The aim is to find the biaxial strain in the (0001) plane at which Hg2SeS (P3m1) reaches a mean nearest-neighbour distance of 2.6138 Å, to within 0.0020 Å. We use PBE calculations, run in VASP 6.6.1. The settings we can compute are limited to -2.4, -1.2, 0, +1.2 and +2.4 %.

To begin with, we calculate at 0 % and get 2.6359 Å. So far the result is too high. We know that stretching a crystal usually moves its atoms apart, and that points the search toward -2.4 %. The run with -2.4 % gave 2.6127 Å. This meets the target of 2.6138 Å within the tolerance, so no further runs are needed. If we interpolate between the runs, the value of exactly 2.6138 Å lies at about -2.29 %.